We searched 12 crystals of space group Cmm2 for a maximum zone-centre phonon frequency without LO shift of 970 cm⁻¹ (within 20 cm⁻¹). The maximum zone-centre phonon frequency without LO shift of each candidate was computed in turn with MACE-MPA-0 in MACE.

We start from the mean nearest-neighbour distance values of the candidates, which earlier calculations have already provided.

\begin{tabular}{lr}
\hline
candidate & mean nearest-neighbour distance (Å) \\
\hline
Ta2NbMoC4 & 2.25 \\
Zr2TiSiO8 & 1.91 \\
Si5Sn2C & 2.20 \\
ZrWGe2O8 & 1.95 \\
HfWGe2O8 & 1.95 \\
NbIr2RuO8 & 2.00 \\
ZrNb2Pb3O9 & 2.11 \\
ScHf2NbO8 & 2.04 \\
Zr2TiTa5Si4 & 2.64 \\
Li4Mg2SiSn & 2.73 \\
Ba3HfTi2O9 & 2.13 \\
WMoO6 & 1.82 \\
\hline
\end{tabular}

Among crystals of space group Cmm2, a larger mean nearest-neighbour distance has mostly gone together with a lower maximum zone-centre phonon frequency without LO shift in earlier results. This trend guides which candidate we try next.

The first candidate is Li4Mg2SiSn, with a maximum zone-centre phonon frequency without LO shift of 397 cm⁻¹. Being below the target, this calls for a candidate with a smaller mean nearest-neighbour distance. Zr2TiSiO8, at 1.91 Å, gives 787 cm⁻¹. To bring the result up, we pick a crystal with a smaller mean nearest-neighbour distance, namely WMoO6 (1.82 Å), and obtain 964 cm⁻¹. This meets the target of 970 cm⁻¹ within the tolerance, so the search ends with this crystal.